The task was to find the biaxial strain in the (10-10) plane that brought the density of HfTiVN3 (P3m1) to 8.912 g/cm³, within 0.020 g/cm³. Calculations were done with PBEsol in VASP. Runs were possible only at -1.6, -0.8, 0, +0.8 and +1.6 %.

A first run at 0 % gave 9.082 g/cm³.
So far the value had been too high. As stretching a crystal usually lowers its density, the search continued at +1.6 %, where the result was 8.899 g/cm³.
This met the target of 8.912 g/cm³ within the tolerance after two runs in total.